This memo describes a search among 12 crystals that contain cadmium for a crystal whose formation energy is -0.4599 eV/atom, within 0.0700 eV/atom. Each candidate is calculated in turn with r2SCAN in VASP. The following table gives the mean atomic mass of every candidate. These values are known beforehand.

```
candidate	structure	mean atomic mass (u)
CdPb2Te2Se	I4/mmm	143.5
Mg5CdO6	P4/mmm	27.5
Cd4As2Se	P-6m2	96.9
MgCd2HgS4	P3m1	72.2
Zn2CdTe3	C222_1	104.3
Cd3Te2Se	P31m	111.9
CdHClO	P6_3mc	41.2
VCdO3	Cmcm	42.3
NaCdSi	P4/nmm	54.5
ZnCd2Br4F2	Pmmm	72.0
ZnCd3HgTe4Se	C222	119.3
Cs2CdSe2O6	R-3m	57.5
```

Earlier results for crystals that contain cadmium show that those with a higher mean atomic mass mostly have a higher formation energy. This guides the choice of candidates.

The search begins with Cs2CdSe2O6. Its formation energy is -1.4316 eV/atom. This is too low, so the next candidate has a higher mean atomic mass: Zn2CdTe3, whose mean atomic mass is 104.3 u. It gives -0.5585 eV/atom. A linear estimate from the last two results places the target near a mean atomic mass of 109.6 u. The closest remaining candidate is Cd3Te2Se (111.9 u), which gives -0.6141 eV/atom. For Cd3Te2Se, the value moved away from the target rather than toward it. The mean atomic mass is therefore not all that counts, and the search goes on. Since the value is too low, the next choice is ZnCd3HgTe4Se, with a higher mean atomic mass of 119.3 u. The result is -0.5155 eV/atom. That value is close enough to -0.4599 eV/atom, so this crystal is the one sought, found after four runs.